Setting the uniaxial stress of TiW2MoS8 (P3m1) through the strain along [11-20] under uniaxial stress

Calculations with PBE+D3(BJ) in VASP are used to find at which strain along [11-20] under uniaxial stress the uniaxial stress of TiW2MoS8 (P3m1) comes to 4.25 GPa, within 0.50 GPa. The available settings are -3, -1.5, +1.5 and +3 %. No other settings can be run.

First run: -1.5 %, giving -3.20 GPa. So far the value is too low. We know that more stretching needs more tensile stress. The search therefore moves to +3 % and obtains 5.44 GPa.

The target is bracketed by -1.5 % and +3 %. A run at +1.5 %, in between, gives 2.88 GPa. The target of 4.25 GPa lies between the results for +1.5 % and +3 %, which are neighbouring settings. Neither result is within the tolerance. The closest is +3 %, with 5.44 GPa. A straight line between the two results reaches the target at about +2.3 %.